**Selecting from crystals that contain hafnium by effective electron mass**

Using LDA in SIESTA 5.4.2, we calculate the effective electron mass of 12 crystals that contain hafnium one after the other until one reaches 0.41 mₑ within 0.02 mₑ. The crystal structures used here come from an earlier relaxation with PBE. The starting point is the band gap of each candidate, which earlier calculations supply as follows.

| candidate | structure | band gap (eV) |
|---|---|---|
| Hf3Ti3N8 | Imm2 | 0.77 |
| Ba7CaHf8O24 | Pm-3m | 3.36 |
| HfSiO4 | F-43m | 5.09 |
| HfSnPb2O6 | P4/mmm | 2.29 |
| HfWO5 | I4mm | 1.29 |
| Ba4Zr2Hf2S11O | I4/mmm | 0.40 |
| Hf2SiGeO8 | Pmmm | 1.03 |
| MgHfO3 | Cm | 3.49 |
| HfSi4Ge2SnO16 | C2 | 3.62 |
| Hf3SnO8 | Pmm2 | 2.41 |
| Sr2ZrHfO6 | P4/mmm | 3.24 |
| Sr2ZrHfO6 | P4/mbm | 3.64 |

Earlier results for crystals that contain hafnium show that those with a larger band gap mostly have a larger effective electron mass. This guides the choice of candidates. We take Ba4Zr2Hf2S11O first and obtain an effective electron mass of 0.22 mₑ. This result is too low, so we turn to a crystal with a larger band gap: Hf2SiGeO8, whose band gap is 1.03 eV. It gives 0.31 mₑ. A linear estimate from the last two results places the target near a band gap of 1.73 eV. We take HfWO5, the closest of those left at 1.29 eV, and obtain 0.42 mₑ. The crystal therefore satisfies the condition, and the search stops here.